Target: a mean nearest-neighbour distance of 2.8590 Å (tolerance 0.0020 Å) for Ag (fcc), adjusted through the pressure. Method: TPSS, VASP. Calculations are available only at 0, 2, 4 and 6 GPa.

The first run, at 0 GPa, gives 2.8915 Å. It is known that pressure usually brings the atoms closer together. As the value so far is too high, the next run used 4 GPa and yielded 2.8599 Å. The result agrees with the target of 2.8590 Å within the tolerance, so no further runs were made.